Which of these 10 point defects in crystals that contain gallium has a change in volume per atom of -0.429 %, within 0.080 %? I calculated the change in volume per atom one candidate at a time with PET-OMAD-S+D3(BJ) in UPET. Earlier calculations give the distance to the site's neighbours of every candidate, listed below.

```
candidate	crystal structure	defect	mean distance to neighbours (Å)
GaCuSe2	I-42d	6.25% Cl	2.50
Ga3SbAs2	P3m1	Si-doped, cell of 24 atoms	2.37
Al2Ga3SbAs4	R3m	Si-doped, cell of 30 atoms	2.38
GaAlN2	P3m1	Si-doped, +1.6% biaxial strain in the (0001) plane, cell of 32 atoms	1.81
Y2AlGaN4	P2/m	Ti-doped, cell of 32 atoms	2.13
YGa3N4	P3m1	Si-doped, cell of 32 atoms	1.81
Al5GaSb6	Cm	5.56% Te	2.71
GaAs	zinc blende	12.5% Si	2.36
Al2GaN3	P3m1	In-doped, cell of 48 atoms	2.07
AlGa2As2P	Imm2	Sb-doped, cell of 30 atoms	2.57
```

Past results on point defects in crystals that contain gallium point one way. A larger distance to the site's neighbours usually comes with a larger change in volume per atom, and that helps decide what to try.

1. I started with GaAs with 12.5% Si, which gives a change in volume per atom of -0.201 %.
2. That's too high, so next is a crystal with a smaller distance to the site's neighbours: Ti-doped Y2AlGaN4, at 2.13 Å. It gives -0.127 %.
3. Against the rule of thumb, Ti-doped Y2AlGaN4 moved away from the target. Distance to the site's neighbours is a guide, not the whole story. To bring the value down, we select Si-doped GaAlN2, whose distance to the site's neighbours of 1.81 Å is smaller, and obtain -0.477 %.

That is the one. Finished after three runs.